My aim is a crystal among 11 crystals of space group P-6m2 with a density of states near the Fermi level of 0.423 states/eV per atom, give or take 0.020 states/eV per atom. I run MS2 calculations in VASP 6.6.1 for one candidate after another. I did not relax the structures in this step. They come from an earlier relaxation with r2SCAN.

For every candidate I already have the mean atomic mass, given in this table.

<table>
<tr><th>candidate</th><th>mean atomic mass (u)</th></tr>
<tr><td>ZnGa2GeO6</td><td>37.34</td></tr>
<tr><td>Ni4SiGe</td><td>55.91</td></tr>
<tr><td>Sc2AlP3</td><td>34.97</td></tr>
<tr><td>Co4NiGe</td><td>61.18</td></tr>
<tr><td>Sc2InP3</td><td>49.61</td></tr>
<tr><td>Pt4SiGe</td><td>146.84</td></tr>
<tr><td>ZnAl2GeO6</td><td>28.80</td></tr>
<tr><td>TaVC2</td><td>63.98</td></tr>
<tr><td>TaNbC2</td><td>74.47</td></tr>
<tr><td>Sc2TlP3</td><td>64.54</td></tr>
<tr><td>Sc2GaP3</td><td>42.09</td></tr>
</table>

Among crystals of space group P-6m2, earlier results show that a higher mean atomic mass mostly goes with a higher density of states near the Fermi level. I let this guide which candidate to try.

First I calculated ZnAl2GeO6, and the density of states near the Fermi level is 0.073 states/eV per atom. The value is too low. So the next pick is TaNbC2, whose mean atomic mass is higher, at 74.47 u. It gives 0.443 states/eV per atom. This crystal meets the target of 0.423 states/eV per atom, and I stopped the search here.